To find the biaxial strain in the (001) plane at which Ti2TaMoSi4 (Pmm2) had a density of 6.602 g/cm³, within 0.009 g/cm³, a series of PBE calculations was run in VASP. Runs were possible at -1.5, -0.75, 0, +0.75 and +1.5 % and at no intermediate or further settings.

At 0 %, the first run gave 6.653 g/cm³. Because stretching a crystal usually lowers its density, and the value obtained so far was too high, the appropriate next setting was +1.5 %. It gave 6.560 g/cm³. A straight line through the last two runs reached the target at about +0.82 %. The nearest available setting was +0.75 %, which gave 6.604 g/cm³. This met the target within the tolerance, which concluded the search.